We seek the strain along [0001] under uniaxial stress at which MgGeN2 (P3m1) has a volume per atom of 12.25 Å³, within 0.01 Å³. The calculations use PBE in GPAW. The available settings are -1.6, -0.8, 0, +0.8 and +1.6 %. No others can be used.

First run: at 0 %, the value is 12.35 Å³.

The value so far is too high. We know that stretching a crystal usually gives it more volume. The next setting is therefore -0.8 %. It gives 12.29 Å³.

A straight line through the last two runs reaches the target at about -1.33 %. The nearest available setting is -1.6 %. It gives 12.23 Å³.

Setting -1.6 % and setting -0.8 % sit next to each other. Their results enclose 12.25 Å³. Neither is within the tolerance. We report -1.6 %, which gives 12.23 Å³. The target would be reached at about -1.33 % by linear interpolation.